**Effect of strain along [010] under uniaxial stress on the minimum direct gap of Al4AsP3 (Cm)**

The question is at which strain along [010] under uniaxial stress the minimum direct gap of Al4AsP3 (Cm) reaches 1.298 eV, within 0.020 eV. We answer it with PBEsol calculations in SIESTA 5.4.2. Keep in mind that the geometries come from an earlier relaxation with r2SCAN. For this question, the choice is limited to -3.6, -2.4, -1.2 and 0 %, since those are the only settings at which runs are possible.

The first run, at 0 %, gives 1.605 eV.
Starting from an extreme setting, the first result was too high. Settings on that side are exhausted by definition, so we move inward to -2.4 %. The result there is 1.422 eV.
Drawing a straight line through the last two results, the target falls at about -4.0 %. The nearest setting we can use is -3.6 %. It gives 1.298 eV.
That result is close enough to the target, and the search ends.

Below is the complete list of runs, kept in the order in which they were done.

```
strain (%)  minimum direct gap (eV)
0                             1.605
-2.4                          1.422
-3.6                          1.298
```